Which of 9 crystals that contain titanium has a formation energy of -0.385 eV/atom, within 0.060 eV/atom? We answer this by calculating the formation energy with PBE in SIESTA, one candidate after the other. To guide the choice, here is the mean atomic mass of every candidate, known before the search.

| candidate | structure | mean atomic mass (u) |
|---|---|---|
| Ti2Mo2CN | Imm2 | 52.28 |
| Hf3Ti3CN5 | P2/m | 63.43 |
| Zr2TiTaSi4 | Pmm2 | 65.45 |
| Zr2TiNbN4 | Cmmm | 47.41 |
| ZrTi2Ta2Si5 | R3m | 68.93 |
| Hf2TiSiO8 | I-4m2 | 46.74 |
| Ti3PtSi4 | Pm | 56.38 |
| TiIrO4 | Pmmm | 50.68 |
| TiW4 | C2/m | 156.65 |

To choose the next candidate, the workflow relies on earlier results for crystals that contain titanium: in these, a higher mean atomic mass mostly comes with a higher formation energy.

First up is Zr2TiNbN4, with a result of -1.737 eV/atom. That is too low, so the next candidate has a higher mean atomic mass: ZrTi2Ta2Si5, with 68.93 u. It gives -0.348 eV/atom. Since this matches -0.385 eV/atom within the tolerance, the search ends with this crystal.